Screening of crystals that contain aluminium by formation energy

This search looked among 12 crystals that contain aluminium for one with a formation energy of -0.641 eV/atom, within 0.020 eV/atom, calculating one candidate after another with LDA in CP2K 2026.2.

The table below lists the mean nearest-neighbour distance of each candidate, taken from earlier calculations.

| candidate | mean nearest-neighbour distance (Å) |
|---|---|
| Al4As3P (Cc) | 2.395 |
| Al5GaSb2P4 (Cm) | 2.395 |
| AlP (P6_3/mmc) | 2.327 |
| Al2CuAgTe4 (I-42m) | 2.580 |
| Al5InSb6 (C222) | 2.653 |
| AlIn3Se4 (I-42m) | 2.634 |
| GaAlN2 (R-3m) | 2.039 |
| Al2Ga5Sb4As3 (R3m) | 2.512 |
| Al2SbAs (P3m1) | 2.498 |
| Ti4AlSnC2 (P-6m2) | 2.283 |
| Al2PN (R-3m) | 2.202 |
| AlGaIn2Sb4 (P-4m2) | 2.685 |

The choice was guided by earlier results for crystals that contain aluminium, in which a larger mean nearest-neighbour distance mostly went with a higher formation energy.

First, Al4As3P was calculated: -0.530 eV/atom. This was too high, so a crystal with a smaller mean nearest-neighbour distance came next: AlP, whose mean nearest-neighbour distance was 2.327 Å. It gave -0.356 eV/atom. With AlP, the result moved away from the target despite its mean nearest-neighbour distance. The rule of thumb did not hold here, and the search went on. Being too high, the result pointed to a smaller mean nearest-neighbour distance. GaAlN2 (2.039 Å) was calculated next and gave -0.985 eV/atom. A straight line through the last two results put the target at a mean nearest-neighbour distance of about 2.197 Å. Of the candidates left, Al2PN came nearest, at 2.202 Å, and gave -0.651 eV/atom. Its result matched -0.641 eV/atom within the tolerance, which made it the crystal looked for.